The shear strain between [11-20] and [0001] is varied for MoN (NiAs type). The aim is a mean nearest-neighbour distance of 2.121 Å, with a tolerance of 0.003 Å. UPET 0.3.1 computes each run with PET-OMat-S. The search is limited to the settings 0, +2.25, +4.5 and +6.75 %.

First run: at 0 %, the value is 2.179 Å. An extreme setting was tried first. The value there is too high. Only one direction is left open. Setting +2.25 % is run next. It yields 2.159 Å.

Draw a straight line through the last two points. It meets the target near +6.5 %. At +6.75 %, the closest setting, we get 2.120 Å. This matches the target of 2.121 Å within the tolerance. The search ends after three runs.